Screening crystals that contain yttrium for a target formation energy

Which of 13 crystals that contain yttrium has a formation energy of -1.02 eV/atom, within 0.07 eV/atom? We calculated the formation energy with WC in SIESTA 5.4.2, one candidate at a time. Earlier calculations provide the mean nearest-neighbour distance for all candidates, as summarised below.

| candidate | structure | mean nearest-neighbour distance (Å) |
|---|---|---|
| YInPt | P-62m | 2.8596 |
| LuYN2 | P-3m1 | 2.3915 |
| CaYMg4 | P-6m2 | 3.1647 |
| Y2ScAlO6 | R3 | 2.0191 |
| Y3AlN4 | R-3m | 2.3264 |
| YTaPb2O6 | P4/mmm | 2.1821 |
| Y3InAs2Br6 | Fmmm | 2.7332 |
| YN | rock salt | 2.4323 |
| Y3Au3Se4S2 | R3 | 2.6344 |
| Y2AuO4 | I4/mmm | 2.1777 |
| Na2YTe2F | Cmmm | 2.7131 |
| Y2GaN3 | I4/mmm | 2.2092 |
| YIn3As2Br6 | Fmmm | 2.7317 |

Earlier results establish a tendency within crystals that contain yttrium: those with a larger mean nearest-neighbour distance mostly have a higher formation energy. The candidates were chosen with this in mind. The calculation for Y3InAs2Br6, taken first, gives -1.33 eV/atom. The value lies below the target. The next candidate, YInPt, has a larger mean nearest-neighbour distance of 2.8596 Å and gives -1.02 eV/atom. The result lies within the tolerance, and this crystal is therefore the one sought.